Among 10 crystals that contain yttrium, a band gap of 7.3 eV, within 0.2 eV, is sought. Each candidate is calculated in turn with LDA in SIESTA 5.4.2. The following table gives the known mean atomic mass of each candidate.

<table>
<tr><th>candidate</th><th>structure</th><th>mean atomic mass (u)</th></tr>
<tr><td>Y3AgIr2</td><td>P-3m1</td><td>126.50</td></tr>
<tr><td>Y2GaInN4</td><td>P2/m</td><td>52.30</td></tr>
<tr><td>YSc2N3</td><td>P-3m1</td><td>36.81</td></tr>
<tr><td>YF3</td><td>Immm</td><td>36.48</td></tr>
<tr><td>YAlO3</td><td>R32</td><td>32.78</td></tr>
<tr><td>YTaO4</td><td>P2/c</td><td>55.64</td></tr>
<tr><td>Y2TaNbO8</td><td>P2</td><td>48.30</td></tr>
<tr><td>YGaN2</td><td>Cm</td><td>46.66</td></tr>
<tr><td>Y3InAg2</td><td>P-3m1</td><td>99.55</td></tr>
<tr><td>Y2Ni2SiTe</td><td>R3m</td><td>75.15</td></tr>
</table>

Among crystals that contain yttrium, those with a higher mean atomic mass have mostly had a smaller band gap in earlier results, and the search uses this.

1. Starting with Y2Ni2SiTe gives a band gap of 0.4 eV.
2. The value falls short of the target, so the next candidate has a lower mean atomic mass. YF3, at 36.48 u, gives 7.2 eV.

The result is within the tolerance. This crystal is the one sought, found after two runs.